The share of Ge replaced by Si at which HfRhGe (P-62m) reaches a target density

For HfRhGe (P-62m), we search for the share of Ge replaced by Si that brings the density to 11.1 g/cm³. A result within 0.1 g/cm³ counts as a match. The method is PBEsol, and the program is Quantum ESPRESSO 7.5. The runs are limited to 0, 33.3, 66.7 and 100 %.

We start at 66.7 %. The result is 11.5 g/cm³. This is above the target. We cannot yet tell which way to move. A second run at 100 % gives 11.1 g/cm³. That is close enough to the target of 11.1 g/cm³. The search stops here.